Aim of these runs: find the strain along [100] under uniaxial stress at which the transverse strain of Y3Sc2InN6 (P2/m) comes to −0.324 % within 0.030 %. Method: PBEsol, program: VASP. I can only run the calculations at -1.5, -0.75, +0.75 and +1.5 %.

The first setting I try is −1.5 %. Result: 0.341 %.

A crystal that is stretched in one direction usually shrinks across it. With the current value too high, that points me to −0.75 %, and the run there gives 0.168 %.

A straight line through the last two runs reaches the target at about +1.38 %. The nearest available setting is +1.5 %, which gives −0.318 %.

Close enough to −0.324 %. I stop the search after three runs.

For reference, here are all the runs, in the order I ran them.

| strain (%) | transverse strain (%) |
|---|---|
| −1.5 | 0.341 |
| −0.75 | 0.168 |
| 1.5 | −0.318 |